### Solution sheet: biaxial strain in the (001) plane and the volume per atom of SiGeSn2O8 (Immm)

For SiGeSn2O8 (Immm), the volume per atom should be 10.378 Å³, within 0.020 Å³. Which biaxial strain in the (001) plane gives this? PBEsol calculations in VASP 6.6.1 are used to find out. We can run the calculation at -2.25, -1.5, -0.75 and 0 % only.

The calculation at -2.25 % comes first. It gives 9.963 Å³. The result is too low. Recall that stretching a crystal usually gives it more volume. We therefore try -1.5 % and get 10.097 Å³.

A linear estimate from the last two runs gives about +0.07 %. The closest setting we can use is 0 %. The result is 10.366 Å³. That is close enough. The search took three runs.

The table below lists all runs in the order in which they were made.

| strain (%) | volume per atom (Å³) |
|---|---|
| -2.25 | 9.963 |
| -1.5 | 10.097 |
| 0 | 10.366 |